A target density of states near the Fermi level among crystals of space group P-3m1 that contain cobalt

This search covers 14 crystals of space group P-3m1 that contain cobalt. The target is a density of states near the Fermi level of 0.768 states/eV per atom, within 0.040 states/eV per atom. PBEsol calculations in Quantum ESPRESSO are run for one candidate at a time.

For each candidate, the mean nearest-neighbour distance is already available from earlier calculations. These values are collected in the following table.

| candidate | mean nearest-neighbour distance (Å) |
|---|---|
| CoCuPd | 2.55 |
| CoCu3Sn4 | 2.57 |
| CoPt2Si6 | 2.36 |
| Al3Co2 | 2.40 |
| CoNiSe2 | 2.42 |
| Fe3Co2Ni | 2.42 |
| Co2RuSi6 | 2.29 |
| Co2NiCu3 | 2.40 |
| ZnCoTe2 | 2.62 |
| Co2NiSi6 | 2.28 |
| CoNi2 | 2.44 |
| CoNi2Si6 | 2.29 |
| CoIr2Si6 | 2.36 |
| MnFe3Co2 | 2.42 |

Earlier results for crystals of space group P-3m1 that contain cobalt show that those with a larger mean nearest-neighbour distance mostly have a higher density of states near the Fermi level. This trend guides the choice of candidates.

1. We start with CoIr2Si6. The calculation gives 0.319 states/eV per atom.
2. The target is higher than this result. A candidate with a larger mean nearest-neighbour distance is therefore chosen. CoNi2, at 2.44 Å, gives 1.157 states/eV per atom.
3. The value is above the target. The next candidate needs a smaller mean nearest-neighbour distance. Al3Co2 has 2.40 Å and gives 0.777 states/eV per atom.

The tolerance is met by this crystal. The search took three runs in total.